A target formation energy among crystals that contain ruthenium

Among 11 crystals that contain ruthenium, we look for a formation energy of −0.19 eV/atom within 0.04 eV/atom, computing each candidate with PBEsol in GPAW. The mean atomic mass is already known for every candidate. The table lists it:

```
candidate,structure,mean atomic mass (u)
TaCoRuMo,Pmmm,109.23
TiRuSb,half-Heusler,90.23
Zr2AlRu3,P-3m1,85.44
PdPt2RuSi2Ge2,Pm,99.89
BaRu2P2,I4/mmm,80.28
AgPd2Ru,Heusler,105.44
Ta2Co3RhRu2,C2/m,105.47
LiRuP,P-62m,46.33
FeRu2Pb,Heusler,116.30
Co2Ni3RuSi3,Amm2,53.25
AlNiCuRu,P4mm,62.57
```

Earlier results indicate that, among crystals that contain ruthenium, the formation energy is mostly higher when the mean atomic mass is higher. We let this guide the search. The first candidate is TaCoRuMo, and its formation energy comes out as −0.06 eV/atom. The result lies above the target. We move to a lower mean atomic mass and choose PdPt2RuSi2Ge2 (99.89 u), which yields −0.59 eV/atom. From a linear estimate through the last two points, the target lies at a mean atomic mass of about 106.94 u. Ta2Co3RhRu2, at 105.47 u, comes closest and returns −0.24 eV/atom. After three runs, we stop the search. Judging from the results and the rule that guides the search, the wanted crystal has a mean atomic mass between 105.47 u and 109.23 u. No remaining candidate has a mean atomic mass in this interval. Of the computed crystals, Ta2Co3RhRu2 comes closest, with −0.24 eV/atom.